At which pressure does the mean nearest-neighbour distance of Ga2PN (P-4m2) come to 2.095 Å, within 0.002 Å? Calculations with PBE+D4 in CP2K 2026.2 are used to answer this. The available settings are limited to 0, 2, 4 and 8 GPa.

The search begins at 0 GPa, which gives 2.108 Å. The last result is too high. Given that pressure usually brings the atoms closer together, the search moves to 2 GPa. This setting yields 2.096 Å. The result lies close enough to the target of 2.095 Å, so no further run is needed.